Using PBE in GPAW, we vary the biaxial strain in the (001) plane for InCuSe2 (I-42d) until its volume per atom comes to 25.60 Å³, within 0.03 Å³. The set of possible settings is limited to -1, 0, +1 and +2 %.

We start at 0 % and obtain 25.42 Å³. So far the result is too low, and stretching a crystal usually gives it more volume. That points to +1 % as the next setting. It gives 25.60 Å³. This result is close enough to 25.60 Å³, so we stop here.